Adjustment of pressure to meet a mean nearest-neighbour distance specification for SrTi2GeO6 (P4/mmm)

This memo reports a search for the pressure at which SrTi2GeO6 (P4/mmm) has a mean nearest-neighbour distance of 2.0762 Å, to within 0.0010 Å. All runs use PBEsol in the unnamed code. Only the following settings can be checked: 0, 2, 4 and 6 GPa.

Run 1 was made at 0 GPa and gave 2.0856 Å. Current result: too high. It is known that pressure usually brings the atoms closer together. That points to 4 GPa, which gives 2.0720 Å. The next setting comes from a straight line through the last two runs, which hits the target at roughly 2.8 GPa. Nearest available is 2 GPa, with 2.0787 Å. Since the results for 2 GPa and 4 GPa enclose the target of 2.0762 Å and both lie outside the tolerance, no available setting works. Of the two, 2 GPa is closer, giving 2.0787 Å. A straight line between them meets the target near 2.7 GPa.